### Finding the pressure that gives GaNiCuPd (F-43m) a set mean nearest-neighbour distance

VASP calculations with PBE guide the search. The target is a mean nearest-neighbour distance of 2.5587 Å for GaNiCuPd (F-43m), within 0.0020 Å. We vary the pressure. The runs exist for 0, 2.5, 5 and 10 GPa, and for no other settings.

At 0 GPa the calculation gives 2.5721 Å.

Here pressure usually brings the atoms closer together. Our result is too high, so 5 GPa is the sensible next step. It yields 2.5468 Å.

Fit a straight line to the last two points. It predicts the target at about 2.6 GPa. At 2.5 GPa, the nearest setting, we obtain 2.5590 Å.

This meets the target of 2.5587 Å. The search ends.